The Poisson's ratio of ZnO (wurtzite) should come to 0.3819, within 0.0007. Runs with PBEsol in Quantum ESPRESSO 7.5 search for the biaxial strain in the (0001) plane that gives it. Runs are possible only at -1.5, -1, -0.5 and 0 %.

The first run, at −1 %, gives 0.3838. This is above the target. With a single run the direction is unclear, so 0 % is tried next: 0.3769.

The linear estimate from the last two runs is about −0.72 %, so the next run is at −0.5 %, the nearest setting: 0.3804. The results for −1 % and −0.5 % lie on either side of the target 0.3819, but neither is within tolerance. The closest is −0.5 % at 0.3804. A straight line between the two results reaches the target at about −0.72 %.